### Looking through crystals that contain selenium for a set value of longitudinal speed of sound

Aim: find among 11 crystals that contain selenium one whose longitudinal speed of sound is 4.32 km/s, within 0.07 km/s. Candidates are run one by one with PET-OMat-S in UPET. For each candidate, the volume per atom from previous calculations is listed below.

| candidate | volume per atom (Å³) |
|---|---|
| Ru4Te5Se3 (R3) | 20.790 |
| Ca2GaAgSe4 (I-42m) | 30.706 |
| GeSnTeSe (R3m) | 28.486 |
| Ni3SeS (P3) | 14.278 |
| LiPSe2 (P4/mmm) | 18.181 |
| TiZnCu2Se2S2 (Ama2) | 20.835 |
| Zn3TeSeS (P3m1) | 24.382 |
| Cd6TeSe4S (P3m1) | 30.260 |
| Mg2GaCuSe4 (I-42m) | 24.692 |
| MgCdHgSe3 (P3m1) | 29.174 |
| Ge2SeS (P4/mmm) | 21.516 |

Earlier results for crystals that contain selenium show that those with a larger volume per atom mostly have a lower longitudinal speed of sound, which guides the choice here.

The first candidate is LiPSe2, and its longitudinal speed of sound comes out as 4.83 km/s. Too high. Moving to a larger volume per atom, we try Ge2SeS (21.516 Å³), which gives 4.81 km/s. Above target, hence a candidate with a larger volume per atom: Mg2GaCuSe4, with 24.692 Å³, giving 4.37 km/s. This is the crystal we were looking for, so the search stops here.